The task is to find which of 12 crystals of space group Pm has a volume per atom of 25.5 Å³, to within 0.4 Å³. The volume per atom is calculated for one candidate at a time with rev-vdW-DF2 in CP2K 2026.2.

Known values of mean atomic mass for the candidates are as follows.

```
candidate,mean atomic mass (u)
Sn2SeS3,69
AlGa2InAs2P2,62
CsSrBr2Cl,83
ReSnTe2Se2,120
Sn4Se7S,88
ZnCd4HgS6,76
Sn4Te2SeS,105
AlIn3As2P2,73
WMo3S8,61
AlGa3As2P2,56
ZrSnSe2S2,72
Zr4Se7S,79
```

Past results for crystals of space group Pm suggest that a higher mean atomic mass mostly means a larger volume per atom, and this is used to guide the search. First candidate: Sn4Se7S, giving a volume per atom of 26.5 Å³. Since the value is too high, the search moves to a lower mean atomic mass and takes CsSrBr2Cl (83 u), which yields 40.3 Å³. The result for CsSrBr2Cl moved away from the target, contrary to the rule of thumb, so the mean atomic mass is not the only factor at work. Being too high, this points towards a lower mean atomic mass. The candidate AlGa3As2P2, with a mean atomic mass of 56 u, gives 22.2 Å³. The last two results, joined by a straight line, point to a mean atomic mass of about 61 u. WMo3S8, with 61 u, is the closest remaining candidate and gives 18.4 Å³. The result for WMo3S8 does not follow the trend with mean atomic mass, so the mean atomic mass is clearly not all that counts. Next comes ZnCd4HgS6, chosen for its higher mean atomic mass of 76 u because the last result was too low, and it yields 25.0 Å³. From the last two results, a linear estimate puts the target at a mean atomic mass of roughly 77 u. Among those left, Zr4Se7S is nearest with 79 u. It yielded 25.3 Å³. This is the crystal sought, and the search ends after six runs.